To find the strain along [1-100] under uniaxial stress at which LuScO3 (P3m1) has a mean nearest-neighbour distance of 2.1173 Å (within 0.0010 Å), I ran PBEsol calculations in CP2K. Calculations can only be done at -3, -2, -1 and 0 %.

The first run is at 0 % and gives 2.1465 Å.
So far the value is too high. The next setting follows from the fact that stretching a crystal usually moves its atoms apart, which points to −1 %. Its result is 2.1394 Å.
The last step went the right way but not far enough, so the next run is at −3 %, further along. It gives 2.1172 Å.
The value is acceptably close to 2.1173 Å, so no further runs are needed.
The runs, interpolated, place exactly 2.1173 Å at around −2.99 %.